# Finding the biaxial strain in the (0001) plane that gives Dy (hcp) a desired volume per atom

At which biaxial strain in the (0001) plane does the volume per atom of Dy (hcp) come to 27.242 Å³, within a tolerance of 0.050 Å³? To answer this, a series of LDA calculations was run in VASP. Calculations are available only at -1, -0.5, 0, +0.5 and +1 %, so the answer can be given only in terms of these settings.

The first setting tried is 0 %, which gives 27.448 Å³.

The present value is too high. Given that stretching a crystal usually gives it more volume, the appropriate step is towards -0.5 %, and the run at that setting returned 27.237 Å³.

This lies within the tolerance of the target, and the search therefore ends here.